Using Quantum ESPRESSO with PBEsol, runs at several values of the pressure are made until the transverse speed of sound of ZnO (zinc blende) is within 0.02 km/s of 2.42 km/s. Runs are available only at the following settings: 0, 1.5, 3 and 6 GPa.

At 0 GPa, the starting point, the result is 2.60 km/s. A first run at the edge of the range gave too high a value. There is nothing further out to try, so the search moves inward to 1.5 GPa, which yields 2.55 km/s. A straight line through the last two runs reaches the target at about 5.4 GPa. The nearest available setting is 6 GPa, which gives 2.37 km/s. The results at 1.5 GPa and 6 GPa bracket the target. A run at 3 GPa, in between, gives 2.49 km/s. Between 3 GPa and 6 GPa there is no available setting, and neither of them comes within the tolerance of the target. The target, 2.42 km/s, still lies between their two results. The closer of the pair is 6 GPa, at 2.37 km/s, and a straight-line estimate places the target at about 4.8 GPa.